Which of 14 crystals of three elements comes to a volume per atom of 10.77 Å³, within 0.30 Å³? Calculations with revPBE in VASP, made one candidate at a time, answer this. The following table gives the known mean atomic mass for every candidate.

| candidate | structure | mean atomic mass (u) |
|---|---|---|
| GaAl3N4 | Pm-3m | 25.8 |
| Ta2SiC | R-3m | 100.5 |
| Al2SbP | R3m | 51.7 |
| BaSb2O6 | P-31m | 53.0 |
| Al2CoCu | I4/mmm | 44.1 |
| Sc2AlN3 | I4/mmm | 26.5 |
| VFeC | P3m1 | 39.6 |
| Mg3VO4 | Pm-3m | 23.5 |
| GaAuRu2 | P4/mmm | 117.2 |
| YGaO3 | R32 | 41.3 |
| MgSiO3 | R3c | 20.1 |
| InBN2 | P3m1 | 38.4 |
| Al2CoRu | I4/mmm | 53.5 |
| VBe3O4 | Pm-3m | 17.7 |

In earlier results for crystals of three elements, those with a higher mean atomic mass mostly had a larger volume per atom. I relied on this when choosing the next candidate. A first calculation for Al2CoCu gave 12.66 Å³. This is too high, so I turned to a crystal with a lower mean atomic mass: GaAl3N4, whose mean atomic mass is 25.8 u. It gave 8.89 Å³. A straight line through the last two results put the target at a mean atomic mass of about 34.9 u. Of the remaining candidates, InBN2 came nearest (38.4 u) and gave 10.93 Å³. With this result inside the tolerance, this crystal is the one sought, found after three runs.